### Matching a target minimum direct gap within a set of crystals that contain phosphorus

We search 15 crystals that contain phosphorus for a minimum direct gap of 1.61 eV, within 0.09 eV, and calculate the minimum direct gap for one candidate at a time with HSE06@PBE in GPAW. For the geometry, we rely on a prior relaxation with PBE.

The following table gives the mean atomic mass for each candidate, which is known before the search.

| candidate | mean atomic mass (u) |
|---|---|
| Zn2GeP2I2 (C2) | 74.16 |
| Al3As2P (I-4m2) | 43.63 |
| Mg2PBr (R3m) | 39.87 |
| B4SbP3 (P-43m) | 32.24 |
| Al3B2P5 (Imm2) | 25.74 |
| Al6AsP5 (P3m1) | 32.64 |
| PIF4 (P4/nmm) | 38.98 |
| Ca4BiPO (I4mm) | 59.47 |
| Al5InP6 (P31m) | 36.30 |
| Al6Ga2P7N (Cm) | 33.26 |
| Al4Ga4As3P5 (Cm) | 47.90 |
| GaPO4 (I-4) | 27.45 |
| Ba3BiP (P-6m2) | 130.39 |
| Ga3SbAsP (Imm2) | 72.80 |
| SnPTe3 (P2_1/c) | 106.50 |

The choice follows a trend from earlier results. In crystals that contain phosphorus, the minimum direct gap is mostly smaller when the mean atomic mass is higher. The first candidate is Al3As2P, and its minimum direct gap is 2.53 eV. With the result above the target, we turn to a higher mean atomic mass. The candidate Ca4BiPO has a mean atomic mass of 59.47 u and gives 2.08 eV. A linear estimate from the last two results points to a mean atomic mass of about 76.01 u. Zn2GeP2I2 comes closest among those left, with 74.16 u, and gives 1.58 eV. This matches 1.61 eV within the tolerance, so the search ends here after three runs.